## Screening of crystals of three elements for band gap

Among 9 crystals of three elements, a crystal is sought whose band gap equals 1.63 eV, within 0.10 eV. Each candidate is calculated in turn with revPBE+D3(BJ) in VASP 6.6.1. The crystal structures were relaxed beforehand with PBEsol. Each candidate's mean atomic mass, known beforehand, is given in the following table.

```
candidate  structure  mean atomic mass (u)
GaInO3          C2/m                    47
In3Sb2P         Imm2                   103
GaInN2          P3m1                    53
Ga4Sn3Pb       I-42m                   105
GaAlN2          P3m1                    31
GeSb2Se4        R-3m                    90
SrAu2As2      P4/nmm                   126
SiGe3O8           C2                    31
LiLaIn6       P4/mmm                   104
```

Guided by earlier results for crystals of three elements, in which a higher mean atomic mass mostly came with a smaller band gap, the search picks its candidates accordingly. For the first candidate, SrAu2As2, the band gap comes out as 0.00 eV. Since the result falls short of the target, the next candidate is GeSb2Se4, with a lower mean atomic mass of 90 u. Its result is 0.00 eV. Too low a result leads to GaInO3, a candidate with a lower mean atomic mass (47 u). The calculation gives 1.80 eV. A straight line through the last two results places the target at a mean atomic mass of about 51 u. Of the remaining candidates, GaInN2 comes closest (53 u), and it gives 0.40 eV. The search ended without a match. Based on the results gathered and the rule that guided the search, the wanted crystal was expected to have a mean atomic mass between 47 u and 53 u, yet none of the untried candidates fell within that range. The closest result was that of GaInO3, at 1.80 eV.